**Finding a crystal with a chosen band gap among crystals of space group P6_3/mmc that contain oxygen**

For a set of 10 crystals of space group P6_3/mmc that contain oxygen, the task is to find one with a band gap of 2.6 eV, within 0.1 eV. Candidates are calculated one by one with PBE in the unnamed plane-wave code. Values of volume per atom from earlier calculations are collected for all candidates in the following table.

| candidate | volume per atom (Å³) |
|---|---|
| MgO3 | 13.7 |
| CrO2 | 11.5 |
| TaHO2 | 9.7 |
| MnO | 11.1 |
| Be3Se2O | 17.5 |
| K3TaO3 | 24.6 |
| Nb3Si2O | 14.3 |
| ScHf2O2 | 13.9 |
| SiO2 | 17.3 |
| SrO | 20.7 |

The next candidate was chosen using a trend from earlier results for crystals of space group P6_3/mmc that contain oxygen: a larger volume per atom mostly goes with a larger band gap. The first candidate is ScHf2O2, and its band gap comes out as 0.0 eV. This is too low, so a crystal with a larger volume per atom is next: SrO, whose volume per atom is 20.7 Å³. It gives 2.6 eV. The search stopped here, since this crystal gives the required value within the tolerance.